Here are 9 crystals that contain palladium. We want one whose density comes to 10.116 g/cm³, within 0.300 g/cm³. Candidates are calculated one after another with WC in SIESTA. We already know the mean atomic mass of all candidates. Here it is:

| candidate | mean atomic mass (u) |
|---|---|
| Co3PdSi4 (R3) | 49 |
| Cu2AgAuPd2Sn2 (Pm) | 110 |
| NiPd5Ge3 (Amm2) | 90 |
| Cs2PdI6 (Fm-3m) | 126 |
| InAu2Pd (I-4m2) | 154 |
| Na2PdC2 (P-3m1) | 35 |
| PdRh3 (Cu3Au type) | 104 |
| AlCuAgPd (F-43m) | 76 |
| Ba2PdO3 (Immm) | 72 |

In earlier results for crystals that contain palladium, those with a higher mean atomic mass mostly had a higher density. This rule shapes which candidate comes next.

First up is Ba2PdO3, with a result of 6.911 g/cm³.

This is below the target. A candidate with a higher mean atomic mass should help, and PdRh3 has one, at 104 u. Its result is 12.393 g/cm³.

A linear estimate from the last two results points to a mean atomic mass near 91 u. The closest remaining candidate is NiPd5Ge3, with 90 u. Its result is 10.324 g/cm³.

The result falls within the tolerance. This is the crystal the search set out to find.